At which pressure does the mean nearest-neighbour distance of SiO2 (Fd-3m) reach 1.600 Å, within 0.001 Å? Calculations with PBE in VASP 6.6.1 answer this. Values are available at 0, 1.5, 3 and 4.5 GPa. Other settings have no entries.

The search begins at 0 GPa, with a result of 1.615 Å. The value so far is too high. Since pressure usually brings the atoms closer together, the next run uses 1.5 GPa. It gives 1.610 Å. A linear estimate places the target at about 4.5 GPa. So the next run is at 4.5 GPa, which gives 1.600 Å. This matches the target of 1.600 Å within the tolerance. The search stops after three runs.